### Biaxial strain in the (001) plane and the mean nearest-neighbour distance of Si5Ge7 (Cm)

The aim was to find the biaxial strain in the (001) plane at which the mean nearest-neighbour distance of Si5Ge7 (Cm) reached 2.364 Å, within 0.002 Å. Each run was a PET-OMat-S calculation in UPET. The calculations could be set up only at the following settings: -3.6, -2.4, -1.2 and 0 %.

The first run, at 0 %, gave 2.403 Å.

The value so far was too high. Since stretching a crystal usually moves its atoms apart, the next run used -2.4 %, which gave 2.377 Å.

From the last two runs, a linear estimate placed the target near -3.6 %. The closest setting that could be used was -3.6 %, where the value was 2.364 Å.

That value was close enough to 2.364 Å, and the search stopped there, having taken three runs.